Search for a specific maximum zone-centre phonon frequency without LO shift among crystals that contain carbon

To find a maximum zone-centre phonon frequency without LO shift of 747.4 cm⁻¹, within 10.0 cm⁻¹, among 9 crystals that contain carbon, I ran r2SCAN calculations in the unnamed plane-wave code for one candidate after another.

For each candidate, the mean nearest-neighbour distance from earlier calculations is as follows.

```json
[
  {"candidate": "Nb2SnC", "structure": "P6_3/mmc", "mean nearest-neighbour distance (Å)": 2.396},
  {"candidate": "MoC2", "structure": "P6_222", "mean nearest-neighbour distance (Å)": 2.139},
  {"candidate": "Si2SnCO8", "structure": "Cmmm", "mean nearest-neighbour distance (Å)": 1.686},
  {"candidate": "HfNbMoC", "structure": "P-6m2", "mean nearest-neighbour distance (Å)": 2.380},
  {"candidate": "ThCN", "structure": "C2/m", "mean nearest-neighbour distance (Å)": 1.992},
  {"candidate": "Hf2TiC2N", "structure": "P3m1", "mean nearest-neighbour distance (Å)": 2.232},
  {"candidate": "Zr2HfC2N", "structure": "P3m1", "mean nearest-neighbour distance (Å)": 2.298},
  {"candidate": "TiCrC2", "structure": "R-3m", "mean nearest-neighbour distance (Å)": 2.072},
  {"candidate": "HfTaVC2", "structure": "R3m", "mean nearest-neighbour distance (Å)": 2.159}
]
```

For crystals that contain carbon, previous results indicate that the mean nearest-neighbour distance and the maximum zone-centre phonon frequency without LO shift tend to move in opposite directions: where the mean nearest-neighbour distance is larger, the maximum zone-centre phonon frequency without LO shift is mostly lower. This informs the order of candidates. Starting with Hf2TiC2N, the result is 673.0 cm⁻¹. The value is too low. Moving to a smaller mean nearest-neighbour distance, the next candidate was HfTaVC2, with 2.159 Å, and it gave 663.5 cm⁻¹. For HfTaVC2, the outcome departed from the target instead of approaching it, indicating that the mean nearest-neighbour distance is only a rough guide. Since the result is below the target, I chose a crystal with a smaller mean nearest-neighbour distance, namely TiCrC2 (2.072 Å), which gave 748.2 cm⁻¹. This crystal is accordingly the one that was being looked for, and no further candidates need to be examined.